### Screening films with (001) faces for a target ionisation energy

Among 12 films with (001) faces, we look for one whose ionisation energy equals 5.95 eV, within 0.10 eV, calculating one candidate after another with r2SCAN in VASP. A relaxation with PBEsol precedes these calculations and supplies the crystal structures. For each candidate, earlier calculations supply the band gap, shown in the table that follows.

<table>
<tr><th>candidate</th><th>crystal structure</th><th>film</th><th>band gap (eV)</th></tr>
<tr><td>BaH2(001)</td><td>Pnma</td><td>3.9 Å</td><td>2.9</td></tr>
<tr><td>Si3Ge(001)</td><td>P2/m</td><td>20.1 Å, H-capped</td><td>0.7</td></tr>
<tr><td>MnWO4(001)</td><td>P2/c</td><td>7.5 Å</td><td>1.3</td></tr>
<tr><td>AgF(001)</td><td>rock salt</td><td>7.3 Å</td><td>0.4</td></tr>
<tr><td>RhAsTe(001)</td><td>–</td><td>12 Å, As at the surface</td><td>0.2</td></tr>
<tr><td>TiO2(001)</td><td>rutile</td><td>7.4 Å</td><td>1.9</td></tr>
<tr><td>Ca3Mo3S4O8(001)</td><td>–</td><td>8 Å, S at the surface</td><td>1.9</td></tr>
<tr><td>GeO2(001)</td><td>rutile</td><td>5.8 Å</td><td>2.9</td></tr>
<tr><td>HfTiO4(001)</td><td>C2/m</td><td>12.9 Å</td><td>3.6</td></tr>
<tr><td>SiGe2Cl(001)</td><td>–</td><td>10 Å, H-capped, Cl at the surface</td><td>1.0</td></tr>
<tr><td>AlGaInN3(001)</td><td>P2_1</td><td>14.7 Å</td><td>2.1</td></tr>
<tr><td>Rb2CaH3Br(001)</td><td>–</td><td>15 Å, Br at the surface</td><td>4.1</td></tr>
</table>

For films with (001) faces, earlier results indicate that the band gap and the ionisation energy mostly rise together. The search therefore picks candidates by their band gap. A calculation on Si3Ge(001) opens the search and returns 4.48 eV. This is too low, so the next candidate has a larger band gap: AlGaInN3(001), at 2.1 eV. It gives 6.35 eV. Since the value is too high, the next choice is Ca3Mo3S4O8(001), with a smaller band gap of 1.9 eV. The calculation returns 6.78 eV. With Ca3Mo3S4O8(001), the result moves the wrong way despite the rule of thumb. Other factors besides the band gap matter, and the search goes on. Since the value is too high, the next choice is SiGe2Cl(001), with a smaller band gap of 1.0 eV. The calculation returns 6.04 eV. This meets the target of 5.95 eV, and the search stops after four runs.